Setting the density of states near the Fermi level of Ta2NbWO8 (C2/m) by biaxial strain in the (001) plane

For Ta2NbWO8 (C2/m), I searched for the biaxial strain in the (001) plane that gives a density of states near the Fermi level of 0.48 states/eV per atom, within 0.01 states/eV per atom. The runs used AM05 in VASP. I took structures that had already been relaxed with PBE. Any run would have to use one of -2.4, -1.2, 0, +1.2 and +2.4 %.

I started at 0 %. That gives 0.45 states/eV per atom. That is too low. One run doesn't show which way to go, so I made a second one at -2.4 %. It gives 0.42 states/eV per atom.

A linear estimate through the last two runs points to about +2.4 %. +2.4 % is the nearest setting available, and it gives 0.50 states/eV per atom. Drawing a straight line through the last two points puts the target near +1.2 %. The nearest setting I can use is +1.2 %. It gives 0.48 states/eV per atom. This is close enough to 0.48 states/eV per atom. The search ends after four runs.